Picking one of the crystals that contain iron by its net spin moment per atom

Among 15 crystals that contain iron, we want one whose net spin moment per atom is 0.555 μB, within 0.060 μB. The net spin moment per atom comes from WC calculations in GPAW, one crystal at a time. The crystal structures were relaxed beforehand with another method, PBE. Earlier calculations give the density of states near the Fermi level of each candidate. The table lists them.

<table>
<tr><th>candidate</th><th>DOS within 0.2 eV of the Fermi level (states/eV per atom)</th></tr>
<tr><td>FeCuP (P-62m)</td><td>0.53</td></tr>
<tr><td>Fe2As (P4/nmm)</td><td>0.93</td></tr>
<tr><td>Fe3Ni (Cu3Au type)</td><td>1.34</td></tr>
<tr><td>FeCo2Ni (P4mm)</td><td>0.86</td></tr>
<tr><td>Zr2FeB2 (P4/mbm)</td><td>0.38</td></tr>
<tr><td>La2AlFeO6 (P4/mmm)</td><td>0.27</td></tr>
<tr><td>FeB (Cmcm)</td><td>0.79</td></tr>
<tr><td>FeB (Pnma)</td><td>0.79</td></tr>
<tr><td>TaFePb2O6 (P4/mmm)</td><td>0.27</td></tr>
<tr><td>TiFeCoNi (P4mm)</td><td>0.90</td></tr>
<tr><td>Fe2PdPt (P4/mmm)</td><td>0.67</td></tr>
<tr><td>Mn2FeNi (P4/mmm)</td><td>0.99</td></tr>
<tr><td>AlFe2B2 (Cmmm)</td><td>0.43</td></tr>
<tr><td>FeCo2Pd (P4mm)</td><td>0.87</td></tr>
<tr><td>MnFe2Pt3 (P4/mmm)</td><td>0.72</td></tr>
</table>

This rule holds for crystals that contain iron in earlier results: if the density of states near the Fermi level is higher, the net spin moment per atom is mostly larger too. It guides the search. The first candidate is La2AlFeO6. The calculation gives 0.249 μB. The result is too low. Next comes a crystal with a higher density of states near the Fermi level. We take AlFe2B2 (0.43 states/eV per atom) and get 0.503 μB. This is the crystal we were looking for.